# Selecting from crystals of space group P4/mmm by their formation energies

Which of 10 crystals of space group P4/mmm has a formation energy of -3.0050 eV/atom, within 0.0900 eV/atom? To find out, the formation energy is calculated with SevenNet-0 in SevenNet 0.13.0 for one candidate at a time.

Each candidate has a mean nearest-neighbour distance known from earlier calculations. These values appear in the following table.

| candidate | mean nearest-neighbour distance (Å) |
|---|---|
| TiPbSO2 | 2.24 |
| Y2Al8Co | 2.74 |
| CsLaTi2O6 | 2.15 |
| ZrHf2Pb3O9 | 2.25 |
| TiCo6Mo | 2.53 |
| Sc2InBiN4 | 2.36 |
| K3Nb2SbO9 | 2.19 |
| Al2CuIrRu2 | 2.59 |
| NaSbS2 | 2.72 |
| TiAl2Ag | 2.81 |

Earlier results for crystals of space group P4/mmm show that those with a larger mean nearest-neighbour distance mostly have a higher formation energy. This trend guides the choice of candidates.

1. A first calculation, for Y2Al8Co, yields a formation energy of -0.4678 eV/atom.
2. Since the value exceeds the target, the search moves to CsLaTi2O6, whose mean nearest-neighbour distance of 2.15 Å is smaller. Its result is -2.9629 eV/atom.

With this result inside the tolerance, the search among the crystals stops here.